### Locating a wanted Young's modulus among crystals that contain tantalum

This section searches 10 crystals that contain tantalum for one whose Young's modulus is 121.8 GPa, within 7.0 GPa. Each candidate is calculated in turn with PET-MAD-S 1.6 in UPET. Earlier calculations provide the volume per atom for every candidate, as listed in the table.

```
candidate         volume per atom (Å³)
TaNb6P7 (P-6m2)                 15.932
Ta2Nb3C5 (R-3m)                 11.255
TaNb5N6 (C2/m)                  10.806
TaVN (P3m1)                     11.863
TaMo2 (P-3m1)                   16.417
Ta4CN2 (I4/mmm)                 12.016
TaP (I4_1md)                    15.676
TiTaNb2N4 (R3m)                 10.516
Zr3Ta3Sn2 (Pmm2)                20.276
Ta2S5 (Pbam)                    26.634
```

Since earlier results for crystals that contain tantalum show that those with a larger volume per atom mostly have a lower Young's modulus, the volume per atom of each candidate offered a guide to where its Young's modulus would lie. The first candidate is TaNb5N6, and its Young's modulus comes out as 296.0 GPa. This is too high, so a crystal with a larger volume per atom is next: Zr3Ta3Sn2, whose volume per atom is 20.276 Å³. It gives 123.1 GPa. This matches the target of 121.8 GPa, so the search stops with this crystal.